One candidate at a time, PET-MAD-S 1.6 calculations in UPET 0.3.1 give the maximum zone-centre phonon frequency without LO shift of 12 crystals of space group I4_1/amd, until one reaches 227.4 cm⁻¹ within 30.0 cm⁻¹. The table lists the volume per atom of the candidates, taken from earlier calculations.

| candidate | volume per atom (Å³) |
|---|---|
| In | 26.912 |
| LaGe2 | 23.559 |
| Sn | 27.585 |
| La2BiTe | 35.450 |
| ZrTiC2 | 11.762 |
| WPbO4 | 17.308 |
| ScAuSe2 | 22.425 |
| TiRu2 | 14.325 |
| LaSi2 | 21.517 |
| ScInN2 | 11.944 |
| HfSiO4 | 10.785 |
| MgZnI4 | 34.068 |

The choice is guided by earlier results for crystals of space group I4_1/amd: where the volume per atom is larger, the maximum zone-centre phonon frequency without LO shift is mostly lower.

1. The first candidate is Sn, with a maximum zone-centre phonon frequency without LO shift of 115.6 cm⁻¹.
2. To raise the result, LaGe2 is chosen for its smaller volume per atom of 23.559 Å³. It gives 201.9 cm⁻¹.

The result meets the target of 227.4 cm⁻¹ within tolerance, and the search ends with this crystal after two runs.